The aim is to identify the biaxial strain in the (001) plane for which the volume per atom of Pt3W (I4/mmm) equals 14.91 Å³ to within 0.01 Å³. This is addressed by calculations with the unnamed code at the r2SCAN level. The set of settings for which runs are possible is limited to -2.25, -1.5, -0.75 and 0 %.

The initial run is performed at -0.75 % and gives 15.10 Å³. Because stretching a crystal usually gives it more volume, and the current value is too high, the search was moved to -1.5 %. There, 15.01 Å³ was obtained. A straight line through the last two results reaches the target at about -2.33 %. The nearest available setting, -2.25 %, gives 14.91 Å³. The result therefore agrees with the target of 14.91 Å³ within the tolerance, so no further runs were made. In total, three runs were required.